**Locating a wanted change in volume per atom among point defects in crystals that contain mercury**

This entry searches 13 point defects in crystals that contain mercury for a change in volume per atom of 2.510 % within 0.200 %, calculating one candidate at a time by PBE in GPAW. I list the distance to the site's neighbours of each candidate as found in earlier calculations.

```
candidate    crystal structure                                             defect  mean distance to neighbours (Å)
ZnCdHg2Te4                Pmm2                                             25% As                           2.5587
CdHgTeS                   Pmm2                          I-doped, cell of 32 atoms                           3.1528
Hg4Te3Se                 P-43m                         In-doped, cell of 32 atoms                           2.8252
ZnHgSeS                    R3m                                           14.3% Cl                           2.8458
ZnHgS2                      Cm                                           16.7% Al                           2.3014
Zn5HgTe4Se2               P3m1                                             25% Sb                           2.6692
Zn3Cd2Hg3S8               P3m1                                           16.7% Au                           2.4758
Cu2HgSiSe4                 I-4                         Ga-doped, cell of 32 atoms                           2.4667
Zn3Hg3TeSe5               P3m1                                             20% Bi                           2.9291
ZnHg2Te3                  Imm2                                           16.7% Bi                           2.8034
MgHgSe2                   P3m1                                             25% Sb                           2.8500
ZnHg2Te2Se               I-4m2                                              10% P                           2.4287
SrHg2Si2                  Imm2  12.5% Al, −1.2% biaxial strain in the (001) plane                           2.6351
```

I choose candidates with the help of earlier results for point defects in crystals that contain mercury: in these, the distance to the site's neighbours and the change in volume per atom mostly rise together, so a larger distance to the site's neighbours points to a larger change in volume per atom.

Zn3Hg3TeSe5 with 20% Bi comes first and gives 3.143 %. To bring the value down I take MgHgSe2 with 25% Sb, whose distance to the site's neighbours of 2.8500 Å is smaller. It yields 5.078 %. The result for MgHgSe2 with 25% Sb moved away from the target, against the rule of thumb, so distance to the site's neighbours is not all that counts. I continue the search. To bring the value down I take SrHg2Si2 with 12.5% Al, whose distance to the site's neighbours of 2.6351 Å is smaller. It yields 0.854 %. From the last two results, a straight line points to a distance to the site's neighbours of about 2.7194 Å. I take Zn5HgTe4Se2 with 25% Sb, whose distance to the site's neighbours of 2.6692 Å is the closest remaining, and get -1.281 %. Contrary to the rule of thumb, Zn5HgTe4Se2 with 25% Sb lands further from the target. The distance to the site's neighbours evidently does not decide everything, and the search goes on. Since the result lies below the target, I choose a candidate with a larger distance to the site's neighbours. It is ZnHgSeS with 14.3% Cl (2.8458 Å), and the result is 2.436 %. With this result the crystal matches the target, and I stop.